**Density of CoNiSi2 (Pmc2_1) as a function of biaxial strain in the (001) plane**

Target: a density of 6.23 g/cm³ for CoNiSi2 (Pmc2_1), within 0.01 g/cm³. Setting varied: biaxial strain in the (001) plane. Method: r2SCAN in VASP 6.6.1. The data set covers -1, -0.5, 0, +0.5 and +1 % and no other settings.

We start at 0 %. This gives 6.19 g/cm³. The last value was too low. It is known that stretching a crystal usually lowers its density. The next run therefore uses -0.5 %, and the result is 6.23 g/cm³. The result is within the tolerance, so no further run is needed.